## A wanted mean nearest-neighbour distance among crystals of space group Pmn2_1: work so far

This search covers 8 crystals of space group Pmn2_1. The target is a mean nearest-neighbour distance of 3.0587 Å, with a tolerance of 0.0300 Å, and I calculate the candidates singly with PBEsol in the unnamed plane-wave code.

The mean atomic mass of each candidate is already known and is listed below.

\begin{tabular}{lr}
\hline
candidate & mean atomic mass (u) \\
\hline
GaCuS2 & 49.35 \\
GaAlP2 & 39.66 \\
GaAlAs2 & 61.64 \\
PtSnSb & 145.18 \\
CsRbPb2Br6 & 111.22 \\
TaCrO4 & 49.49 \\
GaAlSb2 & 85.06 \\
GaAlN2 & 31.18 \\
\hline
\end{tabular}

For crystals of space group Pmn2_1, the mean nearest-neighbour distance is mostly larger where the mean atomic mass is higher, according to earlier results. This guided my choice.

Starting with TaCrO4, I get 1.9076 Å for the mean nearest-neighbour distance. The value is below the target. I therefore chose CsRbPb2Br6, with its higher mean atomic mass of 111.22 u, and got 3.0758 Å. This is the crystal I was looking for, so the search ends after two runs.